Using MACE with MACE-MPA-0, a series of runs is made to locate the share of Pd replaced by Ni at which the density of Pd2B (Pnnm) matches 8.206 g/cm³ to within 0.100 g/cm³. Only the settings 0, 12.5, 62.5, 75 and 100 % are available for these runs.

Run one is made at 62.5 % and gives 8.518 g/cm³. That is too high, but which way to go is not yet known from one run. A trial at 100 % gives 7.517 g/cm³. On a linear estimate from the two most recent runs, the target lies near 74 %. A run at 75 %, the nearest available setting, gives 8.190 g/cm³. This falls within tolerance, so the search is complete after three runs.